Using r2SCAN+rVV10 in VASP, we calculate the effective electron mass of 8 crystals of space group P-3m1 one at a time until we find one that reaches 0.270 mₑ within 0.030 mₑ. All crystal structures had first been relaxed with PBEsol, and the calculations were then carried out on those structures.

Earlier calculations provide the minimum direct gap for each of the candidates, and we collect these values in the table that follows.

| candidate | minimum direct gap (eV) |
|---|---|
| LuGa2InO6 | 2.785 |
| ScAl3O6 | 5.007 |
| ScIn3O6 | 1.853 |
| LaYSc2O6 | 3.713 |
| K2BaS2 | 3.274 |
| ScGa3O6 | 2.992 |
| LuGa2BiO6 | 2.746 |
| SrNb2Pb3O9 | 3.039 |

Our choice is guided by earlier results for crystals of space group P-3m1, in which a larger minimum direct gap mostly went along with a larger effective electron mass.

We start with LuGa2BiO6, whose effective electron mass comes out as 0.402 mₑ. This is too high, so a crystal with a smaller minimum direct gap is chosen next: ScIn3O6, with a minimum direct gap of 1.853 eV. It gives 0.273 mₑ. With this result inside the tolerance, we have found the crystal we were looking for.